**Finding the pressure that gives GeSnS2O2 (Cmmm) a target lattice parameter a**

Target: a lattice parameter a of 6.667 Å for GeSnS2O2 (Cmmm), within 0.020 Å. I vary the pressure and calculate with MACE-MPA-0, using MACE. Runs are possible at 0, 4, 8, 12 and 16 GPa only.

I start at 0 GPa. It gives 6.817 Å.

Current result: too high. Because pressure usually shortens the lattice parameters, the next setting is 8 GPa. It gives 6.559 Å.

A straight line through the last two runs reaches the target at about 4.7 GPa. The nearest setting available is 4 GPa, which gives 6.676 Å.

That meets the target of 6.667 Å, and I end the search.